### Choosing the share of S replaced by As for a set maximum gap near the Fermi level in MoS2 (R3m)

At which share of S replaced by As does the maximum gap near the Fermi level of MoS2 (R3m) reach 1.16 eV, within 0.04 eV? Calculations with HSE06+D3(BJ) in VASP answer this. The geometries come from an earlier relaxation with r2SCAN+D3(BJ). Runs are possible only at 0, 3.12, 5.56 and 12.5 %.

The search starts at 0 %. The result is 1.41 eV. At the extreme setting of the first run, the value is too high. This leaves settings on one side only. The search moves to 5.56 %. It gives 1.01 eV.

The linear estimate from the last two runs is about 3.5 %. The next run uses the nearest available setting, 3.12 %, and gives 1.16 eV. This meets the target of 1.16 eV. The search took three runs.